The task is to pick from 11 crystals of three elements one whose density is 8.19 g/cm³, to within 0.10 g/cm³. I run PET-MAD-S 1.6 calculations in UPET 0.3.1 for one candidate after another. The table lists the mean atomic mass, which I already have for all candidates.

```
candidate           mean atomic mass (u)
Pb2IN (R-3m)                         139
Na2TiCl6 (Fm-3m)                      34
HfTiSi (P6_3/mmc)                     85
InAu4Ge (P-6m2)                      163
TiMoGe2 (P4mm)                        72
AlInBi2 (Pmmm)                       140
ZnHg6S7 (I-4m2)                      107
NbMoC2 (P4/mmm)                       53
NbRuC (P-62m)                         69
ScInN2 (P4/nmm)                       47
In2MoO6 (P4_2/mnm)                    47
```

Among crystals of three elements, a higher mean atomic mass has mostly gone with a higher density in earlier results, and this guides my choice.

1. I start with In2MoO6, whose density comes out as 6.34 g/cm³.
2. Since that falls short, I pick NbRuC, with the higher mean atomic mass of 69 u. Its result is 9.68 g/cm³.
3. Linear estimate: a mean atomic mass of about 59 u. Among the remaining crystals NbMoC2 is closest, with 53 u, and I find 8.14 g/cm³.

The result is within the tolerance, so this is the crystal I wanted.